### The minimum direct gap of crystals of four elements and a search for a target value

The task is to find which of 10 crystals of four elements comes to a minimum direct gap of 0.76 eV, allowing 0.10 eV. The candidates are calculated with G0W0@r2SCAN in VASP, one at a time. The crystal structures used here had been relaxed beforehand with a different method, r2SCAN.

Each candidate's mean atomic mass is known in advance and appears in the table below.

\begin{tabular}{lrr}
\hline
candidate & structure & mean atomic mass (u) \\
\hline
YSc2In2N5 & R-3m & 48 \\
Sc2AlIn2N5 & R-3m & 42 \\
Sc2In2BN5 & R3m & 40 \\
YSc2InN4 & C2/m & 44 \\
GaIn4As2P3 & Imm2 & 77 \\
K2TaNbO6 & R3m & 45 \\
AgHgSI & Pmma & 117 \\
ZrTiPb2O6 & P4/mmm & 65 \\
In6SbAsP4 & C222 & 84 \\
ZrSi2GeO8 & Pm & 29 \\
\hline
\end{tabular}

Among crystals of four elements, the minimum direct gap has mostly been found to decrease as the mean atomic mass becomes higher in earlier results, so this helped decide which candidate to try next.

The first calculation is for Sc2AlIn2N5 and gives 2.85 eV. Since the result is above the target, a crystal with a higher mean atomic mass is chosen next. This is In6SbAsP4, whose mean atomic mass is 84 u, and it gives 0.72 eV. This result is close enough to the target of 0.76 eV, so the search ends with this crystal after two runs.